Here we look for a biaxial strain in the (100) plane that brings the strain normal to the plane of MgZnSe2 (Cm) to 0.9 %. The tolerance is 0.2 %. The runs use PBEsol in SIESTA. Only a fixed set of settings can be run: -1.6, -0.8, +0.8 and +1.6 %.

We start at +0.8 %. The result is −0.8 %.
With the value too low, we look to what we know: a crystal that is stretched in a plane usually gets thinner across it. This points to −1.6 %, which gives 1.7 %.
Using a straight line through the last two runs, we expect the target near −0.83 %. The closest setting is −0.8 %, and it gives 0.8 %.
That falls within the tolerance. We are done after three runs.